This experiment searches 12 crystals of space group P4/mmm for an elastic constant C33 of 118 GPa, allowing 5 GPa either way. Each candidate is calculated separately with WC, using SIESTA.

Earlier calculations give the mean nearest-neighbour distance for every candidate, as the following table shows.

| candidate | mean nearest-neighbour distance (Å) |
|---|---|
| CaCuO2 | 2.061 |
| CsPbBr2Cl | 3.122 |
| Cs2AuBiBr6 | 3.001 |
| SrCaPBr | 2.933 |
| SrCaPI | 3.062 |
| CaFeO2 | 2.049 |
| CaCdO2 | 2.261 |
| TiAl | 2.802 |
| MgPd | 2.736 |
| Y2ZnRh | 2.967 |
| Cd3BN3 | 1.904 |
| YScN2 | 2.343 |

Among crystals of space group P4/mmm, a larger mean nearest-neighbour distance has mostly gone together with a lower elastic constant C33 in earlier results. The search uses this as a guide.

YScN2 is calculated first, and its elastic constant C33 is 387 GPa. The result lies above the target, which points to a larger mean nearest-neighbour distance. The next candidate is CsPbBr2Cl, with 3.122 Å, and it gives 58 GPa. A straight line through the last two results puts the target at a mean nearest-neighbour distance of about 2.980 Å. Of the remaining candidates, Y2ZnRh comes nearest (2.967 Å), and it gives 119 GPa. This value satisfies the tolerance, and the search among the crystals stops with this one.